Calculations with PET-MAD-S 1.6 in UPET are used to find the strain along [11-20] under uniaxial stress that brings the volume per atom of MgZnO2 (P-3m1) to 9.58 Å³ within 0.01 Å³. Only the following settings can be evaluated: -2.4, -1.2, 0, +1.2 and +2.4 %.

The search begins at +1.2 %, which gives 9.56 Å³.

The value so far is too low. Since stretching a crystal usually gives it more volume, the next run uses +2.4 %, which gives 9.62 Å³. The target of 9.58 Å³ lies between the results for the neighbouring settings +1.2 % and +2.4 %, but neither result is within the tolerance. The closest is +1.2 %, with 9.56 Å³. A straight line between the two results reaches the target at about +1.6 %.